Among 15 crystals of space group P3m1, one with an elastic constant C12 of 17 GPa within 3 GPa is sought. PET-MAD-S 1.6+D3(BJ) calculations in UPET treat one candidate at a time. The table lists the mean nearest-neighbour distance of every candidate, taken from earlier calculations.

<table>
<tr><th>candidate</th><th>mean nearest-neighbour distance (Å)</th></tr>
<tr><td>SiSnC2</td><td>1.98</td></tr>
<tr><td>GaAlP2</td><td>2.35</td></tr>
<tr><td>Hg2TeS</td><td>2.62</td></tr>
<tr><td>Zr2HfSe3S3</td><td>2.60</td></tr>
<tr><td>SiSnSe3S</td><td>2.55</td></tr>
<tr><td>Bi5SbTe6</td><td>3.08</td></tr>
<tr><td>Zn2PBr</td><td>2.35</td></tr>
<tr><td>BeCdSeS</td><td>2.29</td></tr>
<tr><td>Cd2TeSe</td><td>2.69</td></tr>
<tr><td>Zn3BeS4</td><td>2.23</td></tr>
<tr><td>Sn3SeS5</td><td>2.59</td></tr>
<tr><td>TiSn4Se2S8</td><td>2.56</td></tr>
<tr><td>Zn2NCl</td><td>2.03</td></tr>
<tr><td>GaAlAs2</td><td>2.44</td></tr>
<tr><td>GaAlN2</td><td>1.90</td></tr>
</table>

In earlier results for crystals of space group P3m1, those whose mean nearest-neighbour distance is larger mostly have a lower elastic constant C12. The selection follows this rule, restricted to crystals of space group P3m1. Zn2NCl comes first and gives 68 GPa. The result exceeds the target. Next is TiSn4Se2S8, whose mean nearest-neighbour distance is larger at 2.56 Å, and it gives 39 GPa. A straight line through the last two results puts the target at a mean nearest-neighbour distance of about 2.96 Å. Bi5SbTe6 comes nearest among those left (3.08 Å) and gives 19 GPa. Bi5SbTe6 comes out at 19 GPa, within tolerance, and the search ends after three runs.